We searched for the biaxial strain in its plane at which ZrHfTe2Se2 (single layer) had a film height of 3.235 Å, allowing a deviation of 0.007 Å. All runs used PBE in VASP. We restricted ourselves to 0, +1.2, +2.4 and +3.6 %, because no calculations could be carried out at any other setting.

The first run, at 0 %, gave 3.368 Å. We had started at one end of the range, and the result there was already too high. Because no setting lay further out on that side, the search could only continue in the other direction. The next run used +1.2 % and returned 3.324 Å. A straight line through the last two runs reached the target at about +3.6 %. The nearest setting available was +3.6 %, which gave 3.235 Å. The value lay within the tolerance, and the search was complete after three runs.

For reference, every run from the steps above is collected here in the order it was carried out.

```
strain (%),height (Å)
0,3.368
1.2,3.324
3.6,3.235
```